At which biaxial strain in the (001) plane does the density of LaTaO4 (Cmc2_1) reach 7.903 g/cm³, within 0.020 g/cm³? Calculations with WC in SIESTA answer this. Runs are possible only at 0, +1.2, +2.4 and +3.6 %.

The first run, at +2.4 %, gives 7.704 g/cm³.

The value is too low, and stretching a crystal usually lowers its density. The next setting is therefore 0 %, with a result of 7.901 g/cm³. The tolerance is met, which completes the search after two runs.